# Search over strain along [001] under uniaxial stress for the mean nearest-neighbour distance of ZrHfTi2O8 (Pmm2)

Looking for the strain along [001] under uniaxial stress that gives ZrHfTi2O8 (Pmm2) a mean nearest-neighbour distance of 1.9812 Å (within 0.0007 Å). Using PBEsol in VASP. The available settings are 0, +1.2, +2.4 and +3.6 %. Nothing in between can be run.

Initial setting +1.2 %. Got 1.9833 Å. 0 % is next, because stretching a crystal usually moves its atoms apart and the value so far is too high. It gives 1.9798 Å. There is no setting that works. 0 % gives a result on one side of 1.9812 Å, +1.2 % on the other. Both are outside the tolerance. We keep 0 %, with 1.9798 Å, as the closest. Between the two, a straight line reaches the target at about +0.5 %.